Finding the share of Ge replaced by Si for a set electron affinity in ZnGeCl6 (single layer)

This entry finds the share of Ge replaced by Si at which the electron affinity of ZnGeCl6 (single layer) reaches 5.213 eV, within 0.002 eV. Calculations with PBE in Quantum ESPRESSO supply each value. Runs are possible at 0, 33.3, 66.7 and 100 % only.

The initial setting is 66.7 %, and the result is 5.201 eV. That falls short of the target. To learn which way to go, a second run at 0 % follows and returns 5.214 eV. This lies within the tolerance, so the search stops here.